At which strain along [001] under uniaxial stress does the density of Hf2TeSe2S (Cm) attain 7.344 g/cm³, within a tolerance of 0.010 g/cm³? This question is addressed by PBE+D3(BJ) calculations in GPAW 26.7.0. The set of settings at which runs were possible comprises -2.4, -1.2, 0, +1.2 and +2.4 % and no others.

The first run, at 0 %, gives 7.451 g/cm³.

The current value is too high. As stretching a crystal usually lowers its density, the appropriate next setting is +2.4 %, for which the calculation returned 7.343 g/cm³.

This value lies within the tolerance, and the search therefore ends after two runs.

Between the runs, a value of exactly 7.344 g/cm³ is expected near +2.38 %.